Tuning the minimum direct gap of AlIn5P6 (P-4m2) by strain along [001] under uniaxial stress

The target is a minimum direct gap of 0.71 eV for AlIn5P6 (P-4m2), with a tolerance of 0.01 eV. The setting varied is strain along [001] under uniaxial stress, and each point is calculated with WC in SIESTA. Before these calculations, the structures were relaxed with PBE. Runs are restricted to -2.4, -1.2, 0, +1.2 and +2.4 %, with no intermediate settings possible.

We start at 0 % and obtain 0.76 eV. This is too high, and one run does not show which way to go. A second run at -1.2 % gives 0.81 eV. By a linear estimate, the target lies at about +1.2 %. The next run uses +1.2 %, the nearest available, and gives 0.71 eV. This is within the tolerance, so the search ends after three runs.

All runs described above are listed below in the order they were made.

```
strain (%),minimum direct gap (eV)
0,0.76
-1.2,0.81
1.2,0.71
```